To identify which of 14 crystals that contain indium reaches a band gap of 2.10 eV, within 0.09 eV, the candidates are calculated in turn with WC in GPAW. Prior to these calculations, the structures had been relaxed with r2SCAN. For every candidate, the mean atomic mass is already available, as listed below.

| candidate | structure | mean atomic mass (u) |
|---|---|---|
| In2PN | P-4m2 | 68.66 |
| K2InBO4 | F-43m | 33.48 |
| InGe4Bi3Te10 | Pm | 128.24 |
| AlInO3 | C2/m | 37.96 |
| Hf2AlInO6 | P4/mmm | 59.48 |
| GaInP2 | P3m1 | 61.62 |
| Ga2InAs2P | I-4m2 | 72.51 |
| In7Cu2Ag2Au | P2 | 111.96 |
| Sr2AlInSn2 | P6_3mc | 92.41 |
| Al2InP3 | Imm2 | 43.62 |
| Al3InSb3As | Cm | 79.50 |
| ScGa2InO6 | R3 | 39.52 |
| Ca4InBi | P4mm | 80.69 |
| InTlS2 | I4/mcm | 95.83 |

The choice is guided by earlier results for crystals that contain indium, in which those with a higher mean atomic mass mostly have a smaller band gap.

For Ga2InAs2P, taken first, the band gap is found to be 0.31 eV.

The value lies below the target. The next candidate, K2InBO4, has a lower mean atomic mass (33.48 u) and yields 2.07 eV.

With this result, the search is concluded. This crystal meets the target.